Aim: find the pressure at which In2Ge2O7 (C2/m) has a minimum direct gap of 1.698 eV, within 0.030 eV, using PBEsol+D3(BJ) in GPAW. All crystal structures had been relaxed with another method, PBE, before these runs. Settings are limited to 0, 2.5, 5, 7.5 and 10 GPa.

The search starts at 10 GPa, which gives 2.223 eV. Because the first run already sits at the end of the available range and its result is too high, the search continues on the one remaining side with 7.5 GPa, which yields 2.115 eV. From the last two runs, a straight line points to about -2.2 GPa. Running at the nearest setting, 0 GPa, gives 1.701 eV. The target, 1.698 eV, is reached within tolerance, so the search ends here after three runs.